Which of 15 crystals that contain tin has a bulk modulus of 133.96 GPa, within a tolerance of 5.00 GPa? To answer this, the bulk modulus is computed for each candidate in turn with MACE-MPA-0 in MACE.

Earlier calculations provide the mean nearest-neighbour distance of each candidate, as listed in the following table.

| candidate | structure | mean nearest-neighbour distance (Å) |
|---|---|---|
| CdSnPb4Te6 | P-3m1 | 3.20 |
| Li4GeSn3N4O4 | P1 | 1.93 |
| Mg4SiSnO8 | I-4 | 1.86 |
| GdPtSn2 | P4/mmm | 3.17 |
| HfSnS4 | Imma | 2.57 |
| Ba3TiSn2O9 | P4/mmm | 2.21 |
| HfMo2SnO8 | P-4m2 | 2.11 |
| BaSn2PbO6 | P4/mmm | 2.24 |
| Li2CdSi2Sn | R3m | 2.63 |
| VSnS4 | Imma | 2.43 |
| HfGe2SnO8 | C222 | 1.95 |
| MgZn2SnO4 | Pm | 2.02 |
| CdSnO3 | R3c | 2.11 |
| Mg4SiSnO8 | P3m1 | 1.88 |
| SnPb3Se4 | Cmmm | 3.08 |

In crystals that contain tin, a larger mean nearest-neighbour distance has usually been associated with a lower bulk modulus. This observation, limited to crystals that contain tin, guides the order in which candidates are examined.

The first calculation concerns HfGe2SnO8 and yields a bulk modulus of 154.44 GPa. Since the value exceeds the target, the search turns to a crystal with a larger mean nearest-neighbour distance, namely HfMo2SnO8 (2.11 Å). The result is 209.94 GPa. The calculation for HfMo2SnO8 departs from the target rather than approaching it. This indicates that other factors besides the mean nearest-neighbour distance play a part. The search goes on. As the result is too high, Li2CdSi2Sn is chosen next, its mean nearest-neighbour distance of 2.63 Å being larger. It produces 46.31 GPa. According to a straight line through the two most recent results, the target corresponds to a mean nearest-neighbour distance of about 2.35 Å. The candidate closest to this value is VSnS4, with 2.43 Å, and it produces 40.73 GPa. For VSnS4, the result moved away from the target in spite of the rule of thumb. Evidently the mean nearest-neighbour distance is not all that matters, and further candidates are considered. As the result is too low, Ba3TiSn2O9 is chosen next, its mean nearest-neighbour distance of 2.21 Å being smaller. It produces 140.88 GPa. Joining the last two results by a straight line indicates a mean nearest-neighbour distance of roughly 2.23 Å for the target. The nearest remaining candidate is BaSn2PbO6 (2.24 Å), which gives 137.03 GPa. Accordingly, this is the crystal sought, and no further candidates need to be examined.